Calculations with PBE in Quantum ESPRESSO 7.5, carried out for one candidate at a time, are used to find which of 14 films with (110) faces has an electron affinity of 3.705 eV within 0.200 eV. Each candidate's mean nearest-neighbour distance has been determined in earlier calculations. The values are as follows.

| candidate | crystal structure | film | mean nearest-neighbour distance (Å) |
|---|---|---|---|
| NaAgO(110) | half-Heusler | 8.1 Å | 2.2223 |
| Ba3ZnP2S(110) | P4/mmm | 9.9 Å | 2.7239 |
| BaCl2(110) | fluorite | 7.7 Å | 3.1245 |
| TiSiO4(110) | I4_1md | 8.8 Å | 1.7638 |
| Ga2O3(110) | C2/m | 9.0 Å | 1.8579 |
| NbN(110) | I4_1md | 5.1 Å | 2.1218 |
| SnPbO2(110) | Imma | 3.9 Å | 2.1450 |
| InN(110) | zinc blende | 3.6 Å | 2.0731 |
| CdSe(110) | zinc blende | 6.6 Å | 2.6339 |
| CsAu(110) | CsCl type | 12.4 Å | 3.7045 |
| NbBO4(110) | I4_1/amd | 4.4 Å | 1.5855 |
| KCl(110) | CsCl type | 10.8 Å | 3.2779 |
| YSc2In2N5(110) | I4mm | 9.4 Å | 2.2429 |
| CdO(110) | zinc blende | 7.3 Å | 2.1570 |

Earlier results for films with (110) faces show that those with a larger mean nearest-neighbour distance mostly have a smaller electron affinity. This trend guides the choice of candidates.

1. The search begins with NbN(110), whose electron affinity comes out as 2.872 eV.
2. As the result falls short of the target, the next candidate has a smaller mean nearest-neighbour distance. This is TiSiO4(110), at 1.7638 Å, which gives 5.429 eV.
3. A linear estimate from the last two results puts the target near a mean nearest-neighbour distance of 2.0052 Å. The nearest remaining candidate is InN(110), at 2.0731 Å, which yields 4.309 eV.

The search ended without a match. The results so far and the rule that guided the search place the wanted crystal at a mean nearest-neighbour distance between 2.0731 Å and 2.1218 Å, but none of the untried candidates lies in that range. The closest result was that of InN(110), at 4.309 eV.